Finding a given electronic permittivity among crystals that contain magnesium

Which of 13 crystals that contain magnesium has an electronic permittivity of 9.4 within 0.1? Candidates calculated in turn with r2SCAN+D4 using the unnamed plane-wave code. Earlier calculations give the following band gap for the candidates.

| candidate | structure | band gap (eV) |
|---|---|---|
| Mg3N2 | R-3c | 1.87 |
| MgBe2As2 | P-3m1 | 0.85 |
| MgGaInO4 | Imma | 2.98 |
| MgAlGaSe4 | I-4 | 2.97 |
| MgSe | zinc blende | 3.38 |
| MgSe | rock salt | 2.50 |
| Mg2GaAgS4 | I-42m | 2.67 |
| Ca2MgO3 | P-3m1 | 4.59 |
| KMg2InS4 | I-42m | 2.97 |
| MgS | NiAs type | 4.09 |
| MgCdTe2 | Pmc2_1 | 2.11 |
| Mg3SeS2 | Cmcm | 3.75 |
| Mg2InAgS4 | I-42m | 2.25 |

Earlier results for crystals that contain magnesium show that a larger band gap mostly goes with a lower electronic permittivity. This guides the choice of candidates here. Start with MgCdTe2: 6.0. Below target, so smaller band gap next: MgBe2As2, band gap 0.85 eV, gives 9.4. That meets the target of 9.4, so this crystal is the one looked for. Stopped after two runs.